## Searching crystals that contain copper for a target effective electron mass

Target: an effective electron mass of 1.27 mₑ, within 0.04 mₑ. Candidates: 14 crystals that contain copper. I calculate them one by one with PBE, in the unnamed plane-wave code.

Earlier calculations give the minimum direct gap of each candidate:

```
candidate,structure,minimum direct gap (eV)
GaInCu2O4,P-3m1,0.857
ZrZnCu2S4,I-4,1.341
Rb5CuSe3,P-62m,0.435
CuInS2,P6_3/mmc,0.952
LiCuS,P6_3/mmc,0.765
NbCu3Se4,P-43m,1.804
AlGaCu2O4,P-3m1,1.948
CsCuAuBr3,Ama2,1.052
Na12CuAgAu2O8,Amm2,1.451
NbCu3S4,P-43m,2.065
CsCuAuCl3,Ama2,1.135
CsCu2Cl3,Cmcm,1.902
CsCuAuI3,Ama2,1.064
CuCl,wurtzite,0.560
```

I rely on a trend seen in earlier results for crystals that contain copper: a larger minimum direct gap usually means a larger effective electron mass.

First candidate: Rb5CuSe3. Result: 0.23 mₑ. Below target. The next choice is NbCu3Se4, with a larger minimum direct gap of 1.804 eV, giving 1.10 mₑ. That is below the target. Next is NbCu3S4, with a larger minimum direct gap of 2.065 eV. Result: 1.27 mₑ. This crystal fits, which ends the search.